For AsTe (rock salt), we look for the biaxial strain in the (111) plane that brings the strain normal to the plane to 1.46 %, to within 0.10 %, using LDA calculations in CP2K. Runs can be done only at -1, -0.5, +0.5 and +1 %, and at no other settings.

Run one is at -0.5 % and comes out at 0.74 %.
-1 % comes next, because the value is too low and a crystal that is stretched in a plane usually gets thinner across it. This run gives 1.42 %.
Close enough to 1.46 %, so no further runs are needed.